Among 11 crystals that contain zirconium, one with a maximum zone-centre phonon frequency without LO shift of 709 cm⁻¹ ± 30 cm⁻¹ is to be found. LDA calculations in VASP 6.6.1 are made for one candidate at a time. Values of mean nearest-neighbour distance, known for each candidate from previous calculations, are summarised in the following table.

| candidate | mean nearest-neighbour distance (Å) |
|---|---|
| ZrHfSi2 (Pmmm) | 2.707 |
| ZrTiGe2O6 (I4mm) | 1.941 |
| ZrHfSi2O8 (I-4m2) | 1.703 |
| Ba2ZrTiO6 (Amm2) | 2.114 |
| ZrSi3O8 (P2/m) | 1.806 |
| SrZr2PbO6 (Fm-3m) | 2.225 |
| ZrTi4N5 (I4/mmm) | 2.068 |
| MgZrTlIr (F-43m) | 2.839 |
| Ce2ZrS6 (P-3m1) | 2.677 |
| ZrB (rock salt) | 2.418 |
| ZrTi3O8 (P2/m) | 1.952 |

Among crystals that contain zirconium, a larger mean nearest-neighbour distance has mostly been found together with a lower maximum zone-centre phonon frequency without LO shift in earlier results. The choice of the next candidate was guided by this. First, ZrTi3O8 is tried, giving 811 cm⁻¹. The value lies above the target, and a candidate with a larger mean nearest-neighbour distance is taken: Ba2ZrTiO6 (2.114 Å), which gives 723 cm⁻¹. The target of 709 cm⁻¹ is met within the tolerance, so this crystal is the one that was looked for.